The search looks among 15 crystals that contain aluminium for one with a formation energy of -1.53 eV/atom ± 0.10 eV/atom. Candidates are calculated one by one with PBE in Quantum ESPRESSO.

The mean atomic mass of each candidate is already known and listed below.

```
candidate             mean atomic mass (u)
Al3InAs3N (Cm)                          54
Al5Ga2InN8 (P-42m)                      31
TiTaAlMo (F-43m)                        88
Al4GaIn2Sb7 (Imm2)                      90
AlTlCl4 (I4/mcm)                        62
ScAlIn2N4 (I-42m)                       45
Al3In2Sb4As (R3m)                       87
Zn4AlInO7 (P6_3/mmc)                    40
Sc2AlFeO6 (R-3)                         27
LiAlO2 (P4_12_12)                       16
Al2Co5Pt (R-3m)                         68
AlIn3Sb2P2 (Amm2)                       85
Mo2AlC (P-6m2)                          58
HfVAlC (P3m1)                           67
YSc2AlN4 (P4mm)                         33
```

Earlier results show a trend for crystals that contain aluminium. Those whose mean atomic mass is higher mostly have a higher formation energy, and this guides the selection. We start with Mo2AlC: -0.11 eV/atom. Since the value is above the target, the next candidate has a lower mean atomic mass: LiAlO2 at 16 u, giving -2.72 eV/atom. A straight line through the last two results puts the target at a mean atomic mass of about 35 u. Of the remaining crystals, YSc2AlN4 comes nearest (33 u) and gives -1.50 eV/atom. This is the crystal the search was looking for.